Which biaxial strain in the (0001) plane brings Tl2SnAs2S6 (P-3) to the target mean nearest-neighbour distance?

The aim is to find the biaxial strain in the (0001) plane at which Tl2SnAs2S6 (P-3) reaches a mean nearest-neighbour distance of 2.459 Å, to within 0.002 Å. We use r2SCAN calculations, run in VASP. Calculations are only available at the following settings: -2.4, -1.2, 0, +1.2 and +2.4 %.

We start at +1.2 %, which gives 2.475 Å. With the value too high at this point, the physics helps: stretching a crystal usually moves its atoms apart. Following that, the next setting is 0 %, which gave 2.460 Å. That falls within the tolerance, which finishes the search after two runs.